Search for the pressure that gives SnF4 (C2/c) a target minimum direct gap

At which pressure does SnF4 (C2/c) have a minimum direct gap of 4.26 eV? A deviation of up to 0.01 eV is accepted. The search uses r2SCAN+D3(BJ) calculations run in the unnamed code. Calculations can be performed at 0, 1, 2, 3 and 4 GPa and at no other setting.

At 1 GPa, the first run gives 4.19 eV. The value is too low. A single run cannot show the direction. So a second run is made at 0 GPa, giving 4.17 eV. The last two results define a straight line. It meets the target near 4.5 GPa. The next run is at 4 GPa, the nearest available setting, and gives 4.27 eV. The condition is fulfilled. No further runs are needed.